The aim is to determine the biaxial strain in the (100) plane at which the maximum zone-centre phonon frequency without LO shift of Al2CuRu (P4/mmm) reaches 429.49 cm⁻¹ to within 2.00 cm⁻¹. The question is addressed through calculations with PBE in VASP 6.6.1. Runs were possible at -3, -2, -1 and 0 % only, and the discussion below is confined to these settings.

A first run is made at −2 %, yielding 418.70 cm⁻¹. The value lies below the target. To establish the direction of the dependence, the calculation is repeated at 0 %, where the result is 396.42 cm⁻¹. A straight line through the last two results reaches the target at about −3.0 %. The nearest available setting is −3 %, which gives 428.62 cm⁻¹. This lies within the tolerance, and the search therefore ends after three runs.